# Finding the pressure at which ZnS (wurtzite) attains a chosen band gap

At what pressure does ZnS (wurtzite) reach a band gap of 2.65 eV, within 0.03 eV? I addressed this with a series of PBE calculations in PySCF 2.15.1. I took the crystal structures from earlier relaxations performed with PBEsol. Calculations can be carried out only at the following settings: 0, 4, 8 and 16 GPa.

The first run, at 16 GPa, gave 2.95 eV.

Starting from an extreme setting gave a value that was too high. With every remaining setting on one side, 8 GPa was tried next, and the result was 2.66 eV.

This lies within the tolerance around the target of 2.65 eV, so I ended the search after two runs.